Ti3Co2Si3 (Cmcm): the strain along [010] under uniaxial stress required for a prescribed transverse strain

To determine at which strain along [010] under uniaxial stress the transverse strain of Ti3Co2Si3 (Cmcm) comes to -0.3 % (within 0.1 %), we performed a series of r2SCAN calculations with VASP. Runs can be carried out only at -2.4, -1.2, +1.2 and +2.4 %, with no intermediate settings.

A first calculation at -1.2 % gives a value of 0.4 %.

It is known that a crystal that is stretched in one direction usually shrinks across it. As the value reached so far is too high, the search moves to the side this points to, where +2.4 % gives -0.7 %.

A straight line through the last two runs reaches the target at about +1.1 %. The nearest available setting is +1.2 %, which gives -0.3 %.

The result lies close enough to -0.3 % to fall within the tolerance, and no further runs are needed.